## Finding the biaxial strain in the (001) plane that gives AgAu3Pd2 (C2/m) a target density

The target is a density of 15.28 g/cm³ for AgAu3Pd2 (C2/m), within 0.01 g/cm³. We calculate with r2SCAN in VASP to locate the biaxial strain in the (001) plane that gives it. Runs are available at -0.5, 0, +0.5 and +1 % and at no other setting.

Our first run uses 0 % and returns 15.20 g/cm³. The value so far is too low. Since stretching a crystal usually lowers its density, the search moves to −0.5 %, which gives 15.28 g/cm³. With this the search reaches 15.28 g/cm³ within the tolerance and stops.